Which of 14 films that contain gallium has an ionisation energy of 6.5 eV, within 0.1 eV? The ionisation energy is calculated for one candidate at a time with MS2 in GPAW. With PBE, the crystal structures had been relaxed prior to the calculations reported here. Listed below is the band gap for each candidate, as found in earlier calculations.

```json
[
  {"candidate": "Ga2SbP(110)", "crystal structure": "Pmn2_1", "film": "10.7 Å", "band gap (eV)": 1.1},
  {"candidate": "Ga4As3P(010)", "crystal structure": "Cm", "film": "8.0 Å", "band gap (eV)": 1.3},
  {"candidate": "LiGaSe2(11-20)", "crystal structure": "R3m", "film": "4.1 Å", "band gap (eV)": 3.0},
  {"candidate": "AlGa3As2P2(010)", "crystal structure": "Cm", "film": "8.0 Å", "band gap (eV)": 1.4},
  {"candidate": "Ga2AsP(100)", "crystal structure": "Pmn2_1", "film": "4.0 Å", "band gap (eV)": 2.1},
  {"candidate": "CaGa2As2(11-20)", "crystal structure": "R-3m", "film": "4.0 Å", "band gap (eV)": 1.2},
  {"candidate": "AlGaInP3(010)", "crystal structure": "Cm", "film": "8.0 Å", "band gap (eV)": 1.7},
  {"candidate": "GaN(10-10)", "crystal structure": "wurtzite", "film": "11.2 Å", "band gap (eV)": 1.6},
  {"candidate": "NaGaSe2(101)", "crystal structure": "I4/mcm", "film": "9.9 Å", "band gap (eV)": 2.3},
  {"candidate": "AlGaPN(11-20)", "crystal structure": "R3m", "film": "7.1 Å", "band gap (eV)": 1.3},
  {"candidate": "AlGa2SbAs2(100)", "crystal structure": "I-4m2", "film": "4.2 Å", "band gap (eV)": 1.2},
  {"candidate": "Al4GaAs2P3(100)", "crystal structure": "Imm2", "film": "7.9 Å", "band gap (eV)": 1.7},
  {"candidate": "GaP(110)", "crystal structure": "zinc blende", "film": "5.8 Å", "band gap (eV)": 0.7},
  {"candidate": "GaAlAs2(11-20)", "crystal structure": "R3m", "film": "8.1 Å", "band gap (eV)": 1.3}
]
```

Guiding the choice is a trend seen in earlier results for films that contain gallium: a larger band gap mostly goes with a higher ionisation energy.

The first candidate is AlGaInP3(010), with an ionisation energy of 5.7 eV. This is too low, so a crystal with a larger band gap comes next: NaGaSe2(101), whose band gap is 2.3 eV. It gives 5.6 eV. With NaGaSe2(101), the result moved away from the target, so factors other than the band gap play a part. The search goes on. Since the result is too low, the next candidate has a larger band gap. LiGaSe2(11-20), with 3.0 eV, gives 6.5 eV. That is close enough to 6.5 eV, so the search stops after three runs.